**Crystals that contain selenium screened by minimum direct gap**

The task: among 13 crystals that contain selenium, find one whose minimum direct gap is 2.002 eV, within 0.070 eV. We run G0W0@PBE in VASP 6.6.1 for one crystal at a time. The crystal structures were relaxed beforehand with a different method, r2SCAN+D3(BJ).

We do not need to calculate the mean atomic mass. It is known for all candidates:

```
candidate,structure,mean atomic mass (u)
AlSe,C2/m,53
WMoSe3S,Pm,91
ZrSnSeS3,P3m1,64
HfSnSe2S2,P-3m1,87
WMo3Se2S6,Pm,68
GeSn2Se6,P-31m,87
ZrSe2,CdI2 type,83
MoTeSe,P-3m1,101
GaInSe2,P-6m2,86
WTeSe,P-3m1,130
SnSe2,CdI2 type,92
Se5S,P1,71
H2SeO3,P1,21
```

Among crystals that contain selenium, a higher mean atomic mass mostly goes with a smaller minimum direct gap, according to earlier results. That helps us pick the next candidate.

First candidate: SnSe2. Its minimum direct gap is 1.732 eV.

The result is too low. We move to a lower mean atomic mass and take HfSnSe2S2 (87 u). It gives 1.732 eV.

We are below the target. So we look for a lower mean atomic mass. ZrSe2, at 83 u, gives 1.879 eV.

Too low. The next candidate should have a lower mean atomic mass. We choose Se5S, whose mean atomic mass is 71 u, and get 1.977 eV.

That is close enough to 2.002 eV. This crystal is the one we wanted.